Dependence of the ionisation energy of AlSb (wurtzite) on thickness of a film with (10-10) faces

The aim is to find the thickness of a film with (10-10) faces at which AlSb (wurtzite) has an ionisation energy of 4.925 eV within 0.020 eV, using PBEsol calculations in VASP 6.6.1. Runs are available only at 3.8, 7.5, 11.3 and 15 Å.

At 11.3 Å, the starting point, the result is 4.877 eV. Since the result lies below the target and the direction of change is not yet known, a second run follows at 15 Å: 4.843 eV. Since the value moved away from the target, 3.8 Å on the other side comes next and yields 5.247 eV. The results at 3.8 Å and 11.3 Å lie on either side of the target. The run at 7.5 Å in between gives 4.938 eV. The search is complete after four runs, since this value is within the tolerance.

The runs described above are summarized below in chronological order.

| thickness (Å) | ionisation energy (eV) |
|---|---|
| 11.3 | 4.877 |
| 15 | 4.843 |
| 3.8 | 5.247 |
| 7.5 | 4.938 |